Locating the biaxial strain in the (010) plane at which W3MoSe2S6 (Imm2) attains a prescribed in-plane stress

Calculations with PET-MAD-S 1.6+D3(BJ) in UPET are used to determine the biaxial strain in the (010) plane at which W3MoSe2S6 (Imm2) attains an in-plane stress of 4.82 GPa, to within 0.60 GPa. The search is confined to the settings -2, -1, +1 and +2 %, since these are the only ones at which a run can be made.

The first run, at +1 %, gives 2.62 GPa. It is known that more stretching needs more tensile stress. With the current value too low, this fixes the side on which the search must continue, and the run with +2 % returned 5.21 GPa. The value is within the tolerance, so the search stops at this point. Interpolating between the runs, one would reach exactly 4.82 GPa at about +1.85 %.